At which thickness of a film with (11-20) faces does the electron affinity of Zn2AsBr (R3m) reach 4.181 eV, within 0.050 eV? Calculations with WC in GPAW answer this. The crystal structures were relaxed beforehand with LDA. A run can be set up at 4, 6.1, 8.1 and 10.1 Å, but not at any other setting.

The search starts at 6.1 Å. The result is 3.873 eV. The result is too low, but a single run does not show the direction. The next run, at 8.1 Å, gives 4.038 eV. The direction was right, but the step was too short. Going further to 10.1 Å gives 4.189 eV. At 10.1 Å the 4.181 eV target is reached, with 4.189 eV. That took three runs.